Finding the thickness of a hydrogen-capped film with (11-20) faces that gives SnC (wurtzite) a chosen band gap

We want to know at which thickness of a hydrogen-capped film with (11-20) faces the band gap of SnC (wurtzite) comes to 2.77 eV, allowing a deviation of 0.05 eV. Calculations with HSE06@PBE in GPAW give the answer. Note the two steps: the structures were relaxed with PBEsol, and the properties were calculated afterwards with a different method. Keep in mind that the settings are fixed in advance. Only 5.3, 7.1, 8.9 and 10.7 Å can be used.

A first calculation at 7.1 Å yields 3.48 eV. That is too high. To find out which way to move, a second run at 5.3 Å is needed. It gives 3.83 eV.

The last step went the wrong way. So the next run is on the other side, at 8.9 Å, and gives 3.04 eV. We are closer now, but not yet there. Going further in the same direction, to 10.7 Å, yields 2.77 eV. This meets the tolerance, and the search finishes.